FeCo2NiB2 (Fmm2): finding the biaxial strain in the (100) plane that gives a chosen maximum atomic spin moment

The task is to find the biaxial strain in the (100) plane that gives FeCo2NiB2 (Fmm2) a maximum atomic spin moment of 2.00 μB, to within 0.01 μB. The maximum atomic spin moment is calculated with WC in SIESTA. The calculations start from structures relaxed with another method, PBEsol. Calculations can be run only at the settings -3, -2, -1 and 0 %.

The search starts at 0 %, where the value is 2.05 μB. With the first run at the edge of the range and its value too high, one side of the range is closed. The next run is at -1 %. Its value is 2.00 μB. The result falls within the tolerance around the target. The search is complete after two runs.